The task is to find a biaxial strain in the (111) plane for BAs (zinc blende). At that biaxial strain in the (111) plane, the strain normal to the plane should be 0.53 %, within 0.05 %. Calculations with GFN1-xTB in tblite answer this. The settings at which a calculation may be performed are restricted to -1.6, -0.8, +0.8 and +1.6 %.

The search begins at +1.6 %. There the value is -0.45 %. So far the result was too low. It is known that a crystal that is stretched in a plane usually gets thinner across it. That pointed to -0.8 % as the next setting. The run gave 0.25 %. A linear estimate from the last two runs points to about -1.76 %. The run at -1.6 % is the nearest possible. Its value is 0.51 %. The value is close enough to the target. No further runs are needed.